To locate the pressure giving a change in volume per atom of -3.7 % (within 0.2 %) for Ca2TaAlO6 (I4/m), a series of LDA calculations was run in VASP 6.6.1. The grid of settings comprised 4, 8, 12 and 16 GPa only.

The initial setting was 12 GPa, giving -5.3 %.

As the first result lay below the target and its dependence on the setting was not yet known, the next run was made at 16 GPa. This gave -6.7 %.

A linear estimate from the last two runs placed the target near 7.4 GPa, so the next run was made at 8 GPa, the closest available setting. It gave -3.7 %.

With this result inside the tolerance, the search ended.